## Finding the biaxial strain in the (0001) plane that sets the volume per atom of TiCu (WC type)

This search looks for the biaxial strain in the (0001) plane at which TiCu (WC type) has a volume per atom of 13.033 Å³, within 0.020 Å³. Each run uses LDA in Quantum ESPRESSO 7.5. Runs are available only at -2.4, -1.6, -0.8 and 0 %.

The search starts at -1.6 %. The result is 12.876 Å³. The last result was too low. The next setting was chosen on the side indicated by a known effect. That effect is that stretching a crystal usually gives it more volume. With 0 %, the value is 13.181 Å³. A straight line through the last two runs reaches the target at about -0.78 %. The nearest available setting is -0.8 %. It gives 13.019 Å³. No further runs are needed. The tolerance is met.